We search 10 films that contain titanium for a density of states near the Fermi level of 0.40 states/eV per atom, allowing 0.04 states/eV per atom. The candidates are calculated one after another with PBEsol, using VASP.

The table below lists the mean nearest-neighbour distance of every candidate, taken from earlier calculations.

| candidate | crystal structure | film | mean nearest-neighbour distance (Å) |
|---|---|---|---|
| TiNbMo2(010) | Imm2 | 4.4 Å | 2.5618 |
| TiAl4Ni(010) | Amm2 | 3.9 Å | 2.4837 |
| TiMoN(110) | Imma | 4.5 Å | 1.9525 |
| Ti2CrN3(001) | Immm | 8.8 Å | 2.0146 |
| Ti2Zn(001) | I4/mmm | 10.7 Å | 2.7009 |
| ZrTi2(11-20) | P-6m2 | 9.4 Å | 2.7395 |
| TiMoSi2(100) | Imm2 | 7.7 Å | 2.5135 |
| TiNb(110) | I4_1/amd | 4.6 Å | 2.5936 |
| HfTiSiGe(010) | P2_1/m | 5.5 Å | 2.5240 |
| Ti2O3(10-11) | R-3c | 6.3 Å | 1.8920 |

Among films that contain titanium, a larger mean nearest-neighbour distance mostly goes with a higher density of states near the Fermi level, according to earlier results. We use this to choose the next candidate.

We begin with TiAl4Ni(010). Its density of states near the Fermi level comes out as 0.61 states/eV per atom.

The value exceeds the target, which points to a crystal with a smaller mean nearest-neighbour distance. Ti2CrN3(001) has 2.0146 Å, and its calculation gives 0.41 states/eV per atom.

So Ti2CrN3(001) is the crystal we were looking for. Its value of 0.41 states/eV per atom meets the target after two runs.